### The longitudinal speed of sound of crystals of space group Pmmm that contain chlorine and the search for a target value

To find the crystal among 8 crystals of space group Pmmm that contain chlorine whose longitudinal speed of sound is 3.2 km/s, within 0.1 km/s, the candidates were calculated one by one with UPET 0.3.1 at the PET-OMat-S level. For each of the candidates, the mean nearest-neighbour distance had already been calculated previously, and the values are listed below.

| candidate | mean nearest-neighbour distance (Å) |
|---|---|
| Rb2Ge2I3Cl3 | 2.97 |
| SrCaAsCl | 2.92 |
| CsSnI2Cl | 3.24 |
| CsPbI2Cl | 3.29 |
| CsSnIBrCl | 3.16 |
| Cs2SnPbI3Cl3 | 3.17 |
| CsGeI2Cl | 3.09 |
| CsCdI2Cl | 3.09 |

Previous results for crystals of space group Pmmm that contain chlorine reveal a tendency for a larger mean nearest-neighbour distance to accompany a lower longitudinal speed of sound, and the candidates were chosen with this in mind.

1. Starting with CsCdI2Cl, the longitudinal speed of sound comes out as 2.5 km/s.
2. This is too low, so the next candidate should have a smaller mean nearest-neighbour distance: Rb2Ge2I3Cl3, with a mean nearest-neighbour distance of 2.97 Å, which gives 3.1 km/s.

This meets the target of 3.2 km/s within the tolerance, so the search ends with this crystal after two runs.